This entry determines, by calculations with MACE-MPA-0 in MACE, the pressure that brings the density of Ta2O5 (I4/mmm) to 5.753 g/cm³ within 0.050 g/cm³. Only the settings 0, 5, 10 and 20 GPa may be used for the runs.

Starting at 0 GPa, one obtains 5.527 g/cm³. Given that pressure raises the density, a value that is too low points towards 5 GPa. The run at that setting gives 5.719 g/cm³. This falls within the tolerance of the target, so the search ends.